This section looks for the biaxial strain in the (110) plane at which AlAs (zinc blende) has an in-plane stress of 0.320 GPa. A deviation of 0.070 GPa is allowed. The calculations use CHGNet 0.3.0 in the chgnet package. The set of possible settings is -1.6, -0.8, +0.8 and +1.6 %, and no others can be run.

A first run is made at -0.8 %. It gives -0.502 GPa. So far the result is too low. Since more stretching needs more tensile stress, the next setting should be +0.8 %. The run with +0.8 % gives 0.354 GPa. This result is within the tolerance of the target. The search ends here. Interpolation between the runs suggests that 0.320 GPa is reached exactly at about +0.736 %.